The aim is to find the pressure that brings the density of Nb (bcc) to 8.979 g/cm³, within 0.030 g/cm³. This is done by a sequence of calculations with PBE in ABINIT. The settings open to calculation are restricted to 0, 4, 8 and 12 GPa.

At 12 GPa, the first run yields 9.053 g/cm³.

The value obtained so far is too high. Since pressure raises the density, the next run is made at 8 GPa, which gives 8.882 g/cm³.

The search ends without a setting that satisfies the tolerance. The target of 8.979 g/cm³ is enclosed by the results for 8 GPa and 12 GPa, two neighbouring settings, and the smaller deviation is found at 12 GPa, where the value is 9.053 g/cm³. Linear interpolation places the target at about 10.3 GPa.